# The biaxial strain in the (10-10) plane at which WS2 (R3m) reaches a given minimum direct gap

At which biaxial strain in the (10-10) plane does the minimum direct gap of WS2 (R3m) reach 1.791 eV, within 0.008 eV? Calculations with optB88-vdW in CP2K 2026.2 answer this. The choice of setting is limited to -2, -1, 0, +1 and +2 %.

At 0 %, the first run gives 1.840 eV.

The value is above the target. The direction is not yet known. A second run at +1 % gives 1.792 eV. 1.792 eV at +1 % meets the target. Done after two runs.